The isotropic strain at which TiC (rock salt) attains a volume per atom of 9.24 Å³, within 0.06 Å³, is sought through calculations with LDA in the unnamed code. Values exist only at -2.5, -2, -1.5, -1, -0.5, 0, +0.5, +1, +1.5, +2, +2.5 and +3 %, with no intermediate settings.

The first run, at 0 %, gives 9.67 Å³. The value so far is too high. Since a stretched lattice has more volume per atom, the next run uses -1.5 %, which gives 9.24 Å³. The result matches the target of 9.24 Å³ within the tolerance, so the search ends after two runs.